The question for this part of the work was at what biaxial strain in the (001) plane the volume per atom of Hg4Te2SeS (Aem2) comes to 30.28 Å³, within 0.02 Å³. We answered it with PBEsol calculations in VASP. Our runs are restricted to -2.25, -1.5, -0.75 and 0 %, which means any answer must come from among these points.

We began at 0 % and obtained 30.70 Å³. Since stretching a crystal usually gives it more volume, and the value found so far was too high, the search shifted to -0.75 %, where the result was 30.57 Å³. A straight line through the last two runs reaches the target at about -2.42 %. The nearest available setting is -2.25 %, and the run there gave 30.28 Å³. That is close enough to the target of 30.28 Å³, and no further runs were needed.